## How the biaxial strain in the (0001) plane must be set to reach the wanted mean nearest-neighbour distance in Ta7Fe6 (R-3m)

Find the biaxial strain in the (0001) plane that brings the mean nearest-neighbour distance of Ta7Fe6 (R-3m) to 2.567 Å within 0.001 Å. Calculations use EAM in LAMMPS. Calculations can only be run at the following settings: -0.8, 0, +0.8 and +1.6 %.

We start at -0.8 % and obtain 2.559 Å. At present the value is too low. It is known that stretching a crystal usually moves its atoms apart, so the search moves to +0.8 %. This gives 2.565 Å. A straight line through the last two runs reaches the target at about +1.33 %. The nearest available setting is +1.6 %, which gives 2.567 Å. The result agrees with the target of 2.567 Å within the tolerance, so no further runs are needed.

Below is a summary of every run, listed in the order in which it was done.

```
strain (%)	mean nearest-neighbour distance (Å)
-0.8	2.559
0.8	2.565
1.6	2.567
```